Among 12 crystals of two elements, the aim is one with a refractive index of 3.1, give or take 0.1. The refractive index is calculated with PBE+D3 in Quantum ESPRESSO for one candidate after another. The table below lists the band gap of each candidate, taken from earlier calculations.

| candidate | structure | band gap (eV) |
|---|---|---|
| SrSe | rock salt | 2.195 |
| LiCl | wurtzite | 6.097 |
| AlP | zinc blende | 1.595 |
| MgBr2 | CdI2 type | 4.307 |
| MgS | rock salt | 2.801 |
| CaTe | rock salt | 1.440 |
| AlSb | zinc blende | 1.255 |
| AlAs | zinc blende | 1.470 |
| AlN | zinc blende | 3.306 |
| BN | zinc blende | 4.476 |
| Al2O3 | R-3c | 5.956 |
| LiBr | rock salt | 5.094 |

Earlier results for crystals of two elements show that those with a larger band gap mostly have a lower refractive index, which helps guide the choice.

A calculation for LiCl opens the search and yields 1.6. To bring the value up, a crystal with a smaller band gap is chosen: AlSb, at 1.255 eV. It gives 3.4. By a linear estimate from the last two results, the target lies near a band gap of 2.062 eV. The closest remaining candidate is SrSe, at 2.195 eV, which yields 2.3. Joining the last two results with a straight line points to a band gap of roughly 1.511 eV. That makes AlAs, with 1.470 eV, the next choice. It returns 3.1. This is the crystal the search was looking for, found after four runs.